For Fe2Co3Ag3 (P4mm), at which strain along [100] under uniaxial stress does the volume per atom come to 13.98 Å³ within 0.01 Å³? This is settled by PBE calculations in VASP 6.6.1. Worth bearing in mind that runs are limited to -1.2, 0, +1.2 and +2.4 %.

At 0 % the calculation returns 13.91 Å³.

+2.4 % was chosen next because stretching a crystal usually gives it more volume and the last value was too low. It comes out at 13.98 Å³. That is near enough to 13.98 Å³. Search finished after two runs.